The aim was to find the biaxial strain in the (110) plane for which LiMgN (half-Heusler) has a density of 2.44 g/cm³, to a tolerance of 0.01 g/cm³. Calculations were carried out with PBE in VASP 6.6.1. Runs are available at -2.4, -1.6, -0.8 and 0 % and at no other settings.

An initial calculation at 0 % returned 2.41 g/cm³.
The next setting, −0.8 %, was selected on physical grounds: the value so far was too low, and stretching a crystal usually lowers its density. This run gave 2.44 g/cm³.
The result is within the tolerance, and no further runs were needed. In total the search took two runs.